Finding the biaxial strain in the (001) plane that gives Cu3AgBr4 (P-43m) a chosen mean nearest-neighbour distance

The question is which biaxial strain in the (001) plane gives Cu3AgBr4 (P-43m) a mean nearest-neighbour distance of 2.5220 Å, with a tolerance of 0.0007 Å. Runs with PBE in GPAW 26.7.0 settle it. The calculations cover only the settings -2, -1, 0, +1 and +2 %.

A first calculation at 0 % returns 2.5265 Å. So far the value is too high. Given that stretching a crystal usually moves its atoms apart, the search turns to -2 %, where the calculation yields 2.5180 Å. Drawing a straight line through the last two results, we expect the target at about -1.1 %. The nearest setting we can use is -1 %, which yields 2.5221 Å. This lies within the tolerance, and the search ends after three runs.